We set out to find which biaxial strain in the (100) plane gives ZnCdO2 (P-4m2) a volume per atom of 14.42 Å³, within 0.01 Å³, by calculating with PBE in VASP 6.6.1. The choice is limited, as the calculations can be carried out only at -1, -0.5, 0, +0.5 and +1 %.

We begin at 0 %, which yields 14.56 Å³. So far the value is too high. Since stretching a crystal usually gives it more volume, the next setting to try is −0.5 %, which gives 14.49 Å³. If the last two results are joined by a straight line, the target lies at about −1.00 %. The nearest setting available, −1 %, gives 14.42 Å³. That lies within the tolerance, and no further runs are needed.